The biaxial strain in the (001) plane giving a density of 5.791 g/cm³ ± 0.010 g/cm³ for AlFe (CsCl type) is sought. Runs are made with PBE in VASP. Only the settings -1.2, 0, +1.2 and +2.4 % are available for calculation.

The first run is made at +1.2 %. Result: 5.729 g/cm³. Result so far: too low. It is known that stretching a crystal usually lowers its density. Accordingly, -1.2 % was run next and gave 5.860 g/cm³. The last two runs, joined by a straight line, put the target near +0.1 %. At 0 %, the nearest available setting, 5.795 g/cm³ is obtained. This is within the tolerance, and the search ends.